# Looking through crystals of space group P4/m that contain oxygen for a given lattice parameter a

Among 15 crystals of space group P4/m that contain oxygen, which one reaches a lattice parameter a of 5.4971 Å, to within 0.0200 Å? Candidates are calculated one by one with PBEsol in VASP.

Each candidate's mean atomic mass is already available and appears in the table below.

| candidate | mean atomic mass (u) |
|---|---|
| TaNbAg2O6 | 58.6 |
| HfCd2SnO6 | 61.8 |
| Li2NbBiO6 | 41.2 |
| HfTiPb2O6 | 73.7 |
| Li2BiSbO6 | 44.1 |
| Li2ZrWO6 | 38.5 |
| Li2WPbO6 | 50.1 |
| Li2NbSbO6 | 32.5 |
| HfSnPb2O6 | 80.8 |
| Sr2ZrSnO6 | 48.1 |
| Sr4ZrHf3O12 | 58.5 |
| Na8PtIrO8 | 38.8 |
| Sr2HfSnO6 | 56.8 |
| Sr2ZrHfO6 | 54.1 |
| Li2VBiO6 | 37.0 |

Earlier results for crystals of space group P4/m that contain oxygen show that those with a higher mean atomic mass mostly have a larger lattice parameter a. This guides the choice of the next candidate.

First candidate: HfCd2SnO6, with a lattice parameter a of 5.5749 Å. Too high, so I pick TaNbAg2O6, whose mean atomic mass is lower at 58.6 u. Its result is 5.5035 Å. That matches the target of 5.4971 Å, and the search stops after two runs.